**Finding the biaxial strain in the (001) plane that gives B2SbAs (P-4m2) a set volume per atom**

Which biaxial strain in the (001) plane gives B2SbAs (P-4m2) a volume per atom of 14.742 Å³, within 0.020 Å³? Runs with LDA in GPAW 26.7.0 settle it. No setting other than -2.25, -1.5, -0.75 and 0 % can be run.

The first run, at 0 %, gives 15.235 Å³. The value so far is too high. Since stretching a crystal usually gives it more volume, the next setting is −1.5 %, which gives 14.910 Å³.

A linear estimate based on the last two runs gives about −2.28 %. The closest setting available is −2.25 %, with 14.746 Å³. The result is close enough to 14.742 Å³, and the search ends here.